# CdF2 (fluorite): steering its density with the biaxial strain in the (001) plane

For CdF2 (fluorite), the goal is a density of 6.15 g/cm³, with a tolerance of 0.01 g/cm³. The setting to vary is the biaxial strain in the (001) plane, and each run is an r2SCAN calculation in VASP 6.6.1. The available runs cover 0, +0.8, +1.6 and +2.4 % and nothing in between.

At 0 %, the first calculation yields 6.33 g/cm³. So far the result is too high, and stretching a crystal usually lowers its density. That points the search toward +0.8 %, where the value becomes 6.27 g/cm³. A linear estimate based on the last two runs lands at about +2.40 %, so the next run uses +2.4 %, the nearest available setting. It gives 6.15 g/cm³. With the target reached within the tolerance, no further runs are needed. In total the search took three runs.